# Which of the crystals that contain fluorine has the wanted Debye temperature

Using PET-MAD-S 1.6 in UPET, we calculate the Debye temperature of 11 crystals that contain fluorine one at a time until one reaches 252.4 K, within 6.0 K. For each candidate, the mean atomic mass is known in advance, as the following table shows.

```json
[
  {"candidate": "Ba2CdSe2F2 (P-4m2)", "mean atomic mass (u)": 83.3},
  {"candidate": "TlSbF8 (Amm2)", "mean atomic mass (u)": 47.8},
  {"candidate": "K2AlF5 (P4/mmm)", "mean atomic mass (u)": 25.0},
  {"candidate": "Na3LuF6 (P2_1/c)", "mean atomic mass (u)": 35.8},
  {"candidate": "Ga4As3F3 (C2)", "mean atomic mass (u)": 56.1},
  {"candidate": "ZnCdPF (P-6m2)", "mean atomic mass (u)": 56.9},
  {"candidate": "Sr3PbF8 (C2/m)", "mean atomic mass (u)": 51.8},
  {"candidate": "K2PdF4 (P4/mmm)", "mean atomic mass (u)": 37.2},
  {"candidate": "Sn3PbF8 (Pm-3m)", "mean atomic mass (u)": 59.6},
  {"candidate": "CsSnF3 (cubic perovskite)", "mean atomic mass (u)": 61.7},
  {"candidate": "Na4HF3 (Pm-3m)", "mean atomic mass (u)": 18.7}
]
```

Within crystals that contain fluorine, those with a higher mean atomic mass have in earlier results mostly shown a lower Debye temperature, so the mean atomic mass serves as a guide when choosing among the candidates. We start with TlSbF8 and obtain a Debye temperature of 235.4 K. As this falls short, the next choice is K2PdF4, whose mean atomic mass of 37.2 u is lower, and its result is 250.8 K. This crystal satisfies the target of 252.4 K, which ends the search.